For La (hcp), the pressure is to be found at which the density comes to 6.5 g/cm³ ± 0.1 g/cm³. Each setting is calculated with r2SCAN+SOC in the unnamed plane-wave code. Calculations are available only at the following settings: 0, 2, 4 and 8 GPa.

We begin at 4 GPa, which yields 7.0 g/cm³. The value so far is too high. Since pressure raises the density, the next run moves to 0 GPa, which gives 6.1 g/cm³. A straight line through the last two runs reaches the target at about 1.8 GPa. The nearest available setting is 2 GPa, which gives 6.5 g/cm³. The deviation from the target is now within the tolerance. The search therefore ends after three runs.